This search looks for a crystal with a band gap of 6.197 eV, within 0.200 eV, among 11 crystals that contain hafnium. The band gap is calculated with HSEsol in VASP, one candidate at a time. The structures used here come from a prior relaxation with r2SCAN.

The search uses the known mean atomic mass of each candidate, given below.

```
candidate              mean atomic mass (u)
HfGeSn4N8 (Pm)                        59.86
HfGaAu (half-Heusler)                148.39
HfSiO4 (Imm2)                         45.10
ZrHf2SiO8 (Cmmm)                      50.36
Y4Hf2TiSnO14 (C2/m)                   50.14
HfSn2N4 (P2_1/m)                      67.42
Mg3Hf2O7 (Cmc2_1)                     45.16
Y4Hf3SnO14 (R-3m)                     56.08
HfTi7O16 (P1)                         32.06
BaSrHfTiO6 (F-43m)                    54.73
ZrHf3O8 (Amm2)                        62.89
```

For crystals that contain hafnium, earlier results show a trend. Where the mean atomic mass is higher, the band gap is mostly smaller. The choice of candidates follows this trend.

The search begins with Y4Hf3SnO14, which gives a band gap of 5.138 eV. The value falls short of the target. A crystal with a lower mean atomic mass is chosen next: HfSiO4, at 45.10 u. It gives 6.428 eV. The linear estimate through the last two points is a mean atomic mass of about 47.07 u. No remaining candidate matches it exactly. Mg3Hf2O7 is nearest, at 45.16 u, and gives 6.136 eV. The target of 6.197 eV is met by this crystal. The search stops after three runs.